### Tungsten-doped crystals with a target maximum gap near the Fermi level: a computational search

Among 12 tungsten-doped crystals, we seek one with a maximum gap near the Fermi level of 3.01 eV within 0.08 eV. The maximum gap near the Fermi level is calculated for one candidate at a time with r2SCAN in the unnamed plane-wave code. Previously calculated values of the distance to the site's neighbours are available for all candidates and are reported in the table that follows.

```
candidate  crystal structure                     defect  mean distance to neighbours (Å)
Cu2ZnSnS4              I-42m  W-doped, cell of 40 atoms                            2.314
TaAlO4                  Pbcn  W-doped, cell of 48 atoms                            1.986
PbSb2O6                P-31m  W-doped, cell of 54 atoms                            1.968
HfSiO4              I4_1/amd  W-doped, cell of 48 atoms                            1.869
BiVO4               I4_1/amd  W-doped, cell of 36 atoms                            1.770
LaVO4                 P2_1/c  W-doped, cell of 24 atoms                            1.805
BaMoO4                I4_1/a  W-doped, cell of 24 atoms                            1.783
ZnS                   P6_3mc  W-doped, cell of 48 atoms                            2.336
SiN2                    Pa-3  W-doped, cell of 48 atoms                            2.039
LaAlO3                  R-3c  W-doped, cell of 40 atoms                            2.053
MgSe             zinc blende  W-doped, cell of 54 atoms                            2.579
Mo3Se4                   R-3  W-doped, cell of 28 atoms                            2.640
```

As earlier results for tungsten-doped crystals show, candidates whose distance to the site's neighbours is larger usually have a maximum gap near the Fermi level that is smaller. The search is steered by this trend. We begin with W-doped BaMoO4, for which the maximum gap near the Fermi level comes out as 4.55 eV. The result being too high, the search proceeds to W-doped Cu2ZnSnS4, whose distance to the site's neighbours of 2.314 Å is larger. It returns 0.21 eV. A linear estimate from the two most recent results suggests a distance to the site's neighbours of approximately 1.971 Å. The nearest remaining candidate is W-doped PbSb2O6, with 1.968 Å, which yields 1.91 eV. The value lies below the target. The next candidate, W-doped LaVO4, has a smaller distance to the site's neighbours of 1.805 Å and gives 2.97 eV. This crystal is therefore the one sought, and the search ends after four runs.